Problem: at which pressure does the maximum zone-centre phonon frequency without LO shift of InSb (zinc blende) reach 183 cm⁻¹, within 2 cm⁻¹? We answer this with calculations using PBEsol in Quantum ESPRESSO 7.5. Only the settings 0, 2, 4, 6 and 8 GPa are available for the calculations.

We begin at 6 GPa. The result is 200 cm⁻¹.

We are above the target. To find the direction, we make a second run at 2 GPa. It yields 184 cm⁻¹.

This lies within the tolerance, so we are done.